At which share of Ni replaced by Co does the volume per atom of AlNi (CsCl type) reach 11.91 Å³, within 0.02 Å³? We answer this with PET-OMat-S calculations in UPET 0.3.1. Settings available for runs: 0, 33.3, 66.7 and 100 %. Intermediate values are not covered.

The first run, at 100 %, gives 11.59 Å³. Since the first run already sat at the end of the range and fell short of the target, only settings on one side are left. Next is 33.3 %: 11.92 Å³. This is within the tolerance, so the search ends.